### Tuning the mean nearest-neighbour distance of Al3BSb4 (Pmm2) by pressure

To find the pressure at which the mean nearest-neighbour distance of Al3BSb4 (Pmm2) comes to 2.5522 Å within 0.0030 Å, we ran CHGNet 0.3.0 calculations in the chgnet package. Only the settings 0, 1.5, 3 and 4.5 GPa were available for the runs.

Starting at 0 GPa, we obtained 2.5955 Å.

Because pressure usually brings the atoms closer together and the last result was too high, the next setting followed directly: 3 GPa. Its run gave 2.5506 Å.

This was within the tolerance, so the search ended after two runs.